The goal is to find the biaxial strain in the (10-10) plane that gives SiC (wurtzite) a volume per atom of 10.43 Å³, within 0.02 Å³. Calculations with PBEsol in VASP are used for this. Results can be computed for -1, -0.5, 0, +0.5 and +1 %, but not for any other setting.

The first calculation is at 0 %. The result is 10.36 Å³. So far the result is too low. Since stretching a crystal usually gives it more volume, the next setting should be +1 %. The run with +1 % gives 10.53 Å³. The last two runs define a straight line. This line reaches the target at roughly +0.41 %. The run at the nearest setting, +0.5 %, gives 10.44 Å³. This value is close enough to 10.43 Å³. No further runs are needed.